## Density of GeBiSb3Te7 (P3m1) as a function of biaxial strain in the (0001) plane

Sought here is the biaxial strain in the (0001) plane at which GeBiSb3Te7 (P3m1) attains a density of 6.600 g/cm³, within 0.009 g/cm³, as calculated with rev-vdW-DF2 in VASP 6.6.1. For this search, the permitted settings are -1.5, -0.75, 0, +0.75 and +1.5 % and no others.

Starting at 0 %, the calculation yields 6.651 g/cm³.
Because stretching a crystal usually lowers its density, a value that is too high calls for a move toward +0.75 %. The run there gives 6.605 g/cm³.
With this, the search is complete after two runs.